### Finding the biaxial strain in the (001) plane that gives Fe4CoPt3 (I4/mmm) a chosen density

We look for the biaxial strain in the (001) plane that brings the density of Fe4CoPt3 (I4/mmm) to 13.27 g/cm³, allowing a tolerance of 0.02 g/cm³. The calculations use PBE in SIESTA 5.4.2. Since calculations could be done at -1.2, 0, +1.2 and +2.4 % only, the question must be answered among these values.

The search opens with a run at 0 %, which gives 13.38 g/cm³. Because stretching a crystal usually lowers its density and the current value is too high, the search moves to +2.4 %. The result there is 13.18 g/cm³.

Fitting a straight line to the last two runs puts the target at about +1.3 %. We take +1.2 %, as close as we can get, and find 13.27 g/cm³. This lies within the tolerance, so 13.27 g/cm³ counts as reached after three runs in total.